Which of 10 crystals that contain lanthanum has a formation energy of -0.60 eV/atom, within 0.09 eV/atom? To answer this, PBEsol calculations are run in VASP on one candidate after another. The known values of the mean atomic mass for the candidates are collected in the following table.

```
candidate   structure  mean atomic mass (u)
LaLuSe3          C2/m                   110
La5YO9             R3                    62
LaAlSe3         I-4m2                    81
La2NiSiTe6     P4/mmm                   113
LaYSn6          Fm-3m                   118
LaCuSb2        P4/nmm                   111
LaCBrN2        P2_1/m                    52
La8SeS7O4          P1                    74
LaMnRuSi2       I-4m2                    70
LaPb2PO6        Fm-3m                    68
```

Earlier results for crystals that contain lanthanum indicate that a higher mean atomic mass mostly goes together with a higher formation energy. The choice of candidates was based on this.

The search begins with LaCuSb2, for which the calculation gives -0.76 eV/atom.

Since the result lies below the target, the next candidate should have a higher mean atomic mass. This is La2NiSiTe6, with 113 u, and its calculation gives -0.54 eV/atom.

This value meets the target within the tolerance, so this crystal is the one being looked for.